## Which of the crystals that contain oxygen has the required density

The task is to find which of 12 crystals that contain oxygen has a density of 6.74 g/cm³, within 0.10 g/cm³. The density is computed with CHGNet 0.3.0 in the chgnet package, one candidate at a time. The mean atomic mass is already known for every candidate and is listed below.

| candidate | structure | mean atomic mass (u) |
|---|---|---|
| HfTi3O8 | C222 | 37.5 |
| Lu2VBiO8 | I-4 | 61.5 |
| Ta3NbN4O4 | Cm | 63.0 |
| MgTa2O6 | P4_2/mnm | 53.6 |
| Ni2CuO4 | spinel | 35.0 |
| ZnSiO3 | C2/m | 28.3 |
| InBO3 | R-3c | 34.7 |
| Sr3Hf2O7 | I4/mmm | 61.0 |
| La2MnGaO6 | R-3 | 49.8 |
| CuSeO4 | Cmcm | 34.4 |
| TaO2 | rutile | 71.0 |
| Sr2TiTaO6 | P4/mmm | 50.0 |

In earlier results for crystals that contain oxygen, candidates with a higher mean atomic mass mostly showed a higher density. That trend guides the selection here.

1. We start with Sr2TiTaO6. It gives 6.39 g/cm³.
2. Too low. We move to a crystal with a higher mean atomic mass, namely Sr3Hf2O7 (61.0 u), which gives 6.76 g/cm³.

This crystal falls within the tolerance of the target, so the search ends with it.